We sought the biaxial strain in the (100) plane at which the mean nearest-neighbour distance of ReSb4 (P-1) reaches 2.650 Å, within 0.001 Å, using PBEsol calculations in VASP 6.6.1. Only the settings -1, -0.5, 0, +0.5 and +1 % are accessible in the present set of runs.

A first calculation at 0 % results in 2.647 Å. At this stage the result was too low. It is known that stretching a crystal usually moves its atoms apart, so +1 % was chosen next, giving 2.654 Å.

At +0.5 %, the setting closest to the linear estimate of +0.43 %, the result is 2.650 Å. The result agrees with the target of 2.650 Å within the tolerance, so the search stopped here.